The task is to find the pressure at which GaAlP2 (P-4m2) has a band gap of 1.425 eV, to within 0.004 eV. The calculations use LDA in CP2K 2026.2. The available settings are 0, 1.5, 3 and 4.5 GPa, and no others can be used for a run.

Our first calculation is at 0 GPa. It gives 1.453 eV.

With the first run at one end of the range giving too high a value, the search can only continue toward the other end. The next step is 1.5 GPa, which yields 1.423 eV. Since this lies within the tolerance, we stop here.